The aim is to find the biaxial strain in the (001) plane at which the strain normal to the plane of Li6Hf2O7 (C2/c) reaches -1.12 %, within 0.20 %. This is determined by calculations with PBE in VASP. Runs can be performed at -3, -1.5, +1.5 and +3 %, and at no other setting.

The first run, at +3 %, gives -1.51 %.

It is known that a crystal that is stretched in a plane usually gets thinner across it. As the value was too low, the search moved to -1.5 %, and the result was 0.79 %.

The runs at -1.5 % and +3 % enclose the target, so the next run is placed at +1.5 %, yielding -0.76 %.

The search ends without a match. The settings +1.5 % and +3 % are adjacent, and their results bracket the target of -1.12 %, yet both fall outside the tolerance. The closest result, -0.76 %, belongs to +1.5 %. A straight line between the two results meets the target at approximately +2.2 %.